The aim is to find the biaxial strain in the (001) plane at which GaCuSe2 (I-42d) has a density of 5.44 g/cm³, within 0.01 g/cm³. The density is calculated with PBE+D3(BJ) in CP2K. For this search, runs are limited to -1.2, 0, +1.2 and +2.4 %.

At 0 %, the first calculation yields 5.48 g/cm³. +1.2 % is chosen next because the value so far is too high and stretching a crystal usually lowers its density. It gives 5.43 g/cm³. That lies within the tolerance, so no further run is needed. Total: two runs.